Among 10 crystals that contain tin, a crystal with an effective hole mass of 0.40 mₑ ± 0.05 mₑ is sought. Candidates are calculated one by one with PBEsol in VASP. Table: band gap of the candidates, from earlier calculations.

```
candidate            band gap (eV)
Ti2GeSnO8 (Pmmm)              1.34
MgZnSnSe4 (Aem2)              1.16
GeSn3S8 (C2)                  1.88
Si2SnN4 (P2_1/m)              2.19
Sc2SnPbO6 (Pmm2)              0.94
Hf3TiNi4Sn4 (P-43m)           0.40
KSnI2Br (Amm2)                0.39
Ge3SnS8 (C2)                  2.06
Zr2SnPb3O9 (P4mm)             2.26
Al4SnO8 (C2/m)                3.52
```

The selection uses a trend seen in earlier results for crystals that contain tin: a larger band gap mostly comes with a larger effective hole mass. The search begins with Si2SnN4, for which the calculated effective hole mass is 1.29 mₑ. Too high. Moving to a smaller band gap, MgZnSnSe4 (1.16 eV) is calculated next and gives 0.39 mₑ. This is within the tolerance of the target, so this crystal is the one sought.